What strain along [001] under uniaxial stress gives CoIrSiGe (P2_1) the transverse strain we want?

We want the strain along [001] under uniaxial stress at which CoIrSiGe (P2_1) has a transverse strain of 0.44 %, to within 0.09 %, and we find it with PET-OMat-S calculations in UPET. The possible settings are -2, -1, +1 and +2 %. Runs at other values are not an option.

The search opens at +1 %, with a result of -0.50 %. The value so far is too low. Since a crystal that is stretched in one direction usually shrinks across it, the next setting to try is -2 %, which gives 0.92 %.

The last two runs, joined by a straight line, reach the target at roughly -1.0 %. So the next run is at -1 %, the nearest setting available, giving 0.41 %. This meets the target of 0.44 % within the tolerance, so no further runs are needed. In all, the search took three runs.